I wanted to know at which biaxial strain in the (0001) plane the density of AlGa4As3P2 (R3m) would come to 4.621 g/cm³, within 0.008 g/cm³. This was worked out with PBE+D4 calculations in CP2K. The only settings at which runs could be carried out were -2.25, -1.5, -0.75 and 0 %.

The first setting tried was −2.25 %, and the result was 4.679 g/cm³. At this point the value was too high. From physics, stretching a crystal usually lowers its density. Following this, −0.75 % was run next and gave 4.574 g/cm³. The last two runs, joined by a straight line, pointed to about −1.42 %. Since the nearest available setting was −1.5 %, the run was made there. It gave 4.625 g/cm³. The result was within the tolerance, and the search ended here after three runs.